Films with (110) faces that contain oxygen: screening for a target ionisation energy

Among 13 films with (110) faces that contain oxygen, a crystal with an ionisation energy of 6.217 eV is sought, within a tolerance of 0.100 eV. Each candidate is calculated in turn, with LAK in VASP. The geometries were not relaxed in these calculations but taken from an earlier relaxation with PBEsol. The candidates and their band gap, as obtained in earlier calculations, are as follows.

| candidate | crystal structure | film | band gap (eV) |
|---|---|---|---|
| ZrSiO4(110) | I4_1/amd | 9.4 Å | 4.821 |
| Si4SbN3O2(110) | – | 9 Å, Sb at the surface | 0.840 |
| MgO(110) | rock salt | 7.4 Å | 2.371 |
| Cd2As2O7(110) | C2/m | 16.4 Å | 2.542 |
| MgV2O6(110) | C2/m | 6.5 Å | 3.004 |
| Ta2O5(110) | Cmmm | 11.1 Å | 3.078 |
| SiGeO4(110) | C222_1 | 15.0 Å | 5.007 |
| TiO2(110) | I4_1/amd | 6.7 Å | 2.735 |
| TiSiO4(110) | Imm2 | 9.7 Å | 0.999 |
| Si4PN3O2(110) | – | 9 Å, P at the surface | 2.439 |
| Si4AsN3O2(110) | – | 9 Å, As at the surface | 1.109 |
| In2O3(110) | C2/m | 12.7 Å | 1.553 |
| Si2N2O(110) | – | 9 Å, N at the surface | 4.305 |

For films with (110) faces that contain oxygen, previous results indicate that the ionisation energy is mostly higher when the band gap is larger. This is used to order the candidates.

1. The first calculation, for Cd2As2O7(110), yielded 7.637 eV.
2. The value lies above the target. The next calculation was for Si4SbN3O2(110), which has a smaller band gap (0.840 eV), and the result was 5.015 eV.
3. A linear estimate from the last two results placed the target at a band gap of about 1.620 eV. The nearest candidate left was In2O3(110) (1.553 eV), which gave 6.273 eV.

This identifies the crystal in question, and no further candidates were examined.